We search for the pressure that brings the effective hole mass of BaO2 (I4/mmm) to 2.911 mₑ, allowing 0.005 mₑ, using r2SCAN in GPAW 26.7.0. Structures used here come from earlier relaxations with PBEsol. The available runs cover 0, 2.5, 5, 7.5 and 10 GPa and no other settings.

A first run at 2.5 GPa yields 3.005 mₑ.

This is too high, and one run does not show which way to go. A second run at 5 GPa gives 2.947 mₑ.

The straight line through the last two results meets the target at roughly 6.6 GPa. Running at the nearest setting, 7.5 GPa, gives 2.921 mₑ.

Since the last step fell short, we go on to 10 GPa, which returns 2.909 mₑ.

The result is close enough to 2.911 mₑ, and no further runs are needed.